**Biaxial strain in the (11-20) plane required for a specified density in MgZn3O4 (P3m1)**

Target: a density of 5.118 g/cm³ for MgZn3O4 (P3m1), tolerance 0.009 g/cm³. Variable: biaxial strain in the (11-20) plane. Calculations: rigid-ion Morse in LAMMPS 22 Jul 2025. The set of permitted settings is -2.4, -1.2, 0, +1.2 and +2.4 %. Runs outside this set are not possible.

A first calculation at 0 % returns 5.031 g/cm³. The current value is too low. Since stretching a crystal usually lowers its density, the next run uses -1.2 %. It gives 5.076 g/cm³.

By a linear estimate, the target lies at about -2.3 %. Running at the nearest available setting, -2.4 %, gives 5.118 g/cm³. This is within tolerance of the target, and the search ends.